Which of 10 crystals that contain oxygen reaches a longitudinal speed of sound of 4.2 km/s within 0.1 km/s? I address this with SevenNet-l3i5+D3(BJ) calculations in SevenNet, one candidate after another.

Earlier calculations give the volume per atom for each candidate, as summarised below.

| candidate | structure | volume per atom (Å³) |
|---|---|---|
| AlInO3 | Cm | 11.2 |
| Ca4BiAsO | Cmcm | 24.3 |
| SiO2 | P3_221 | 12.6 |
| Si2GeSnO8 | P1 | 16.4 |
| ZrHfSn2O8 | C222 | 14.2 |
| Cs3RbO2 | R-3m | 33.8 |
| HfTi2Pb3O9 | Cm | 13.2 |
| In2SiGeO7 | Cm | 12.7 |
| LuYO3 | P3m1 | 13.0 |
| LiCd5O3F5 | R3m | 15.3 |

In earlier results for crystals that contain oxygen, candidates with a larger volume per atom mostly showed a lower longitudinal speed of sound. I choose the next candidate accordingly.

I start with Cs3RbO2, whose longitudinal speed of sound comes out as 2.2 km/s. The result falls short of the target. I therefore choose Ca4BiAsO, whose volume per atom is smaller at 24.3 Å³, and obtain 4.1 km/s. This crystal is the one sought, as its value is close enough to 4.2 km/s to meet the tolerance.